Here we have 13 crystals of space group R3, and we want the one whose band gap is 4.324 eV, give or take 0.200 eV. The band gap of each candidate gets calculated with G0W0@PBE in VASP, one after the other. For the structures, we used ones already relaxed with PBEsol, a separate method from the one used here.

What we have to start with is the mean atomic mass of each one:

| candidate | mean atomic mass (u) |
|---|---|
| NaLiTa2O6 | 49 |
| Li2BiSbO6 | 44 |
| Al2Se3 | 58 |
| Al3GaO6 | 25 |
| Al2Te3 | 87 |
| ScAl3O6 | 22 |
| Na2HfMoO6 | 42 |
| V2AgHO6 | 31 |
| LiTa2AuO6 | 66 |
| Al2S3 | 30 |
| ScAl2BiO6 | 40 |
| Li2TaPO6 | 32 |
| LiTi2BiO6 | 41 |

Earlier results for crystals of space group R3 show that those with a higher mean atomic mass mostly have a smaller band gap, so we use that to choose.

1. The first candidate is Li2TaPO6, and it gives 5.521 eV.
2. That is too high, so a crystal with a higher mean atomic mass comes next: Li2BiSbO6, with a mean atomic mass of 44 u. It gives 2.203 eV.
3. A linear estimate from the last two results suggests a mean atomic mass of roughly 36 u. The nearest remaining candidate is ScAl2BiO6, with 40 u, and it gives 4.332 eV.

So the search is over, since this crystal is the one being looked for.